## Search among crystals of three elements for a target minimum direct gap

To identify which of 10 crystals of three elements reaches a minimum direct gap of 1.4 eV, within 0.1 eV, the candidates are calculated in turn with PBEsol in CP2K. The crystal structures had been relaxed beforehand with HSE06. Values of the mean atomic mass are known for all candidates and are summarised below.

| candidate | structure | mean atomic mass (u) |
|---|---|---|
| SrSnO3 | R-3c | 51 |
| MgZn2P2 | P-3m1 | 43 |
| SrCaO2 | P-3m1 | 40 |
| Nb6PbO16 | Amm2 | 44 |
| Ba3MoO6 | C2/m | 60 |
| Sr3SiO | Pnma | 61 |
| BaSr3O4 | Pm-3m | 58 |
| Sr3PbO4 | Pm-3m | 67 |
| Ba2Cu2O3 | C2/m | 64 |
| SrNb6O16 | Amm2 | 39 |

The choice is guided by earlier results for crystals of three elements, in which those with a higher mean atomic mass mostly have a smaller minimum direct gap. The first candidate is SrNb6O16, for which a minimum direct gap of 2.4 eV is obtained. This is too high, so a crystal with a higher mean atomic mass is taken next: BaSr3O4, with 58 u. It gives 2.4 eV. As the value is too high, Sr3PbO4 is calculated next, its mean atomic mass being higher at 67 u. The result is 1.5 eV. The target is met by this crystal, so no further candidates are examined.